Matching a wanted density in Mn3Co3SbAsP (P-6) by changing the pressure

The question is at which pressure the density of Mn3Co3SbAsP (P-6) reaches 8.181 g/cm³, within 0.020 g/cm³. I answer it with PET-OMat-S calculations in UPET 0.3.1. I can run the calculations at 0, 2.5, 5 and 7.5 GPa and at no other settings.

I start at 2.5 GPa and get 8.055 g/cm³. The value so far is too low. Since pressure raises the density, I move to 5 GPa, which gives 8.184 g/cm³. This lies within the tolerance, so I stop the search.